### Searching films that contain aluminium for a target ionisation energy

Among 10 films that contain aluminium, we seek one whose ionisation energy is 6.84 eV, to within 0.07 eV. Runs in VASP with r2SCAN+D4 give the ionisation energy candidate by candidate. A prior relaxation with PBE supplies the structures used here. The table lists the band gap of every candidate, taken from earlier calculations.

| candidate | crystal structure | film | band gap (eV) |
|---|---|---|---|
| Al8BiSbAs4P2(11-20) | – | 8 Å, Bi at the surface | 1.17 |
| Al5As2P3(100) | – | 8 Å, As at the surface | 1.67 |
| AlB2P3(110) | Cmc2_1 | 10.3 Å | 1.26 |
| Al2AsP(110) | – | 8 Å, As at the surface | 1.52 |
| Al2SbP(110) | – | 8 Å, Sb at the surface | 0.39 |
| Al2S3(10-11) | R-3c | 7.5 Å | 3.14 |
| Al4SbAs2P(11-20) | – | 8 Å, Sb at the surface | 1.22 |
| Al2PN(110) | – | 8 Å, N at the surface | 1.01 |
| Al5SbAsP3(100) | – | 8 Å, Sb at the surface | 1.52 |
| Al2O3(0001) | R-3c | 8.7 Å | 5.51 |

Earlier results on films that contain aluminium guide the selection. Where the band gap is larger, the ionisation energy is mostly higher as well. We start with Al2SbP(110). Its ionisation energy comes out as 4.58 eV. That is too low, so the next candidate has a larger band gap: Al2O3(0001), at 5.51 eV. It gives 6.88 eV. This crystal meets the target of 6.84 eV. The search ends after two runs.